A band gap of 1.6 eV, within 0.1 eV, is the target for a search among 10 crystals of three elements. Each candidate is calculated in turn with M06 in VASP. Structural relaxation had been carried out separately, with r2SCAN, prior to these calculations.

The table below lists the known mean atomic mass of each candidate.

| candidate | structure | mean atomic mass (u) |
|---|---|---|
| Al3Ga2As5 | I-4m2 | 59.5 |
| NaPN2 | I-42d | 20.5 |
| Al3Ga2Sb5 | I-4m2 | 82.9 |
| Al2BP3 | P3m1 | 26.3 |
| AgPN2 | I-42d | 41.7 |
| Ba2AuAs | Heusler | 136.6 |
| Sr2AuAs | Heusler | 111.8 |
| Al3Ga2P5 | I-4m2 | 37.5 |
| MgZn2Te3 | P3m1 | 89.6 |
| ScAuGe | half-Heusler | 104.9 |

The choice is guided by earlier results for crystals of three elements, in which a higher mean atomic mass mostly came with a smaller band gap. A value of 1.1 eV is calculated for the first candidate, ScAuGe. A lower mean atomic mass is sought because the last value is too low. The candidate Al3Ga2Sb5 (82.9 u) is taken and gives 1.6 eV. This crystal is therefore the one sought, and the search ends after two runs.